### Crystals that contain zinc with a specified minimum direct gap

Among 14 crystals that contain zinc, a crystal is sought whose minimum direct gap is 0.990 eV ± 0.090 eV. Candidates are calculated one by one with PBE+D3(BJ) in GPAW 26.7.0. Crystal structures were relaxed beforehand with PBE. The mean atomic mass of each candidate, known beforehand, is given in the table.

```json
[
  {"candidate": "ZnSnO3", "structure": "R-3", "mean atomic mass (u)": 46.42},
  {"candidate": "Mg6ZnCdO8", "structure": "C2/m", "mean atomic mass (u)": 28.23},
  {"candidate": "MgZnCdS3", "structure": "P3m1", "mean atomic mass (u)": 49.71},
  {"candidate": "MgZnO2", "structure": "Pm", "mean atomic mass (u)": 30.42},
  {"candidate": "Zn4Te3Se", "structure": "P3m1", "mean atomic mass (u)": 90.41},
  {"candidate": "ZnSiAsP", "structure": "I2_12_12_1", "mean atomic mass (u)": 49.84},
  {"candidate": "MgZnO2", "structure": "R-3m", "mean atomic mass (u)": 30.42},
  {"candidate": "Zn3P2", "structure": "P4_2/nmc", "mean atomic mass (u)": 51.62},
  {"candidate": "Zn2CdHgSe4", "structure": "P-42m", "mean atomic mass (u)": 94.96},
  {"candidate": "MgZnCdSe3", "structure": "P3m1", "mean atomic mass (u)": 73.17},
  {"candidate": "ZnSn2PbO6", "structure": "Cm", "mean atomic mass (u)": 60.60},
  {"candidate": "ZnCd2Te3", "structure": "P6_3mc", "mean atomic mass (u)": 112.17},
  {"candidate": "MgZnCdTe3", "structure": "P3m1", "mean atomic mass (u)": 97.48},
  {"candidate": "ZnGeAsP", "structure": "I2_12_12_1", "mean atomic mass (u)": 60.98}
]
```

In earlier results for crystals that contain zinc, the minimum direct gap mostly falls as the mean atomic mass rises: a higher mean atomic mass goes with a smaller minimum direct gap. The candidates are chosen accordingly.

Run 1: ZnSiAsP, 1.266 eV. The result exceeds the target. The next candidate has a higher mean atomic mass: ZnSn2PbO6 (60.60 u), giving 2.049 eV. Deviation: the result for ZnSn2PbO6 lies further from the target, although its mean atomic mass suggested otherwise. The mean atomic mass is not decisive by itself. The search is continued. Since the value lies above the target, Zn2CdHgSe4 is chosen for its higher mean atomic mass of 94.96 u. It yields 0.298 eV. From a straight line through the two latest results, the mean atomic mass sought is about 81.38 u, so MgZnCdSe3, whose mean atomic mass of 73.17 u is nearest among those remaining, is calculated next. It gives 1.044 eV. This crystal is the one sought, and the search ends after four runs.